# Finding the right pressure for a chosen density in FePd (P4/mmm)

At which pressure does the density of FePd (P4/mmm) reach 10.023 g/cm³, within 0.020 g/cm³? Calculations with r2SCAN in VASP can answer this. Runs were possible at a fixed set of settings only. These were 0, 2.5, 5, 7.5 and 10 GPa.

At 0 GPa, the calculation gives 9.823 g/cm³. The current value is too low. Here the physics helps, since pressure raises the density. The next setting is therefore 5 GPa. It gives 10.086 g/cm³. The target lies between the results at 0 GPa and 5 GPa. So we try 2.5 GPa, which lies in between. It gives 9.963 g/cm³. Between 2.5 GPa and 5 GPa there are no other settings to try. Their results fall on either side of 10.023 g/cm³, but neither is close enough. The nearer one is 2.5 GPa, which gives 9.963 g/cm³. A straight line between the two results crosses the target at about 3.7 GPa.

The table below lists every run described above, in the order they were made.

```
pressure (GPa)  density (g/cm³)
0                         9.823
5                        10.086
2.5                       9.963
```